## Locating a desired longitudinal speed of sound among crystals of space group Cmmm

Among 14 crystals of space group Cmmm, we searched for one with a longitudinal speed of sound of 7.95 km/s, within 0.20 km/s, calculating the longitudinal speed of sound with PET-OMat-S in UPET for one candidate at a time. For each candidate, the mean nearest-neighbour distance had been obtained in earlier calculations. These values are shown below.

```
candidate    mean nearest-neighbour distance (Å)
AlIn3Pd2                                    2.68
LaNiCu4                                     2.58
SnPb3S4                                     2.97
TaCrO4                                      2.00
ZrHfCo4Si4                                  2.37
VWSi4                                       2.59
Mn3Co2NiGe6                                 2.46
TiNbMn2O8                                   1.96
Co3RuSi8                                    2.34
MnNi2Pt                                     2.60
Cd2Co2N                                     2.17
Ta3BeGa                                     2.46
Nb3MoO8                                     2.05
ZrTiNb2B8                                   2.00
```

Earlier results for crystals of space group Cmmm showed that those with a larger mean nearest-neighbour distance mostly had a lower longitudinal speed of sound. This trend guided the choice of candidates. First, 3.90 km/s was obtained for Cd2Co2N. The result fell short of the target, so a candidate with a smaller mean nearest-neighbour distance was calculated next. For TaCrO4, with 2.00 Å, the result was 6.68 km/s. The value lay below the target, and the search moved to a smaller mean nearest-neighbour distance. The candidate TiNbMn2O8, with a mean nearest-neighbour distance of 1.96 Å, gave 7.98 km/s. This crystal was accordingly the one sought, and no further candidates were examined after three runs.